The aim of this numerical experiment is to find the isotropic strain at which the band gap of PbTe (rock salt) reaches 0.80 eV, within 0.02 eV, using PBEsol calculations in the unnamed code. The setup permits computations at -3, -2, -1.5, -1, 0, +0.5, +1, +1.5, +2 and +3 %, and no further settings are included in the series.

At -2 %, the starting point of the search, the result is 0.50 eV.

The result lies below the target. One run alone does not reveal the direction in which to move, so we try +1 % next and obtain 0.71 eV.

From a straight line through the last two points, the target should lie at about +2.29 %. The closest setting that can be used is +2 %, which yields 0.76 eV.

The linear estimate from the last two runs places the target at roughly +2.80 %, so the next run is made at +3 %, the nearest setting available. It gives 0.81 eV.

The target of 0.80 eV is thus met within the tolerance, which concludes the search.

Below, the runs are listed one by one in the order in which they were made.

```
strain (%)  band gap (eV)
-2                   0.50
1                    0.71
2                    0.76
3                    0.81
```